For TaRuSb (half-Heusler), find the share of Ta replaced by Nb that gives a density of 11.7 g/cm³, to within 0.1 g/cm³. You compute each setting with PBEsol in VASP 6.6.1. For this task, you pick your runs from 0, 25, 50, 75 and 100 % and from nothing else.

You start at 25 % and obtain 11.0 g/cm³. The result falls short of the target. A second run at 75 % shows the direction and gives 9.8 g/cm³. The value moved away from the target. You switch to 0 % on the other side and get 11.7 g/cm³. That meets the target within the tolerance. The search ends here, after three runs.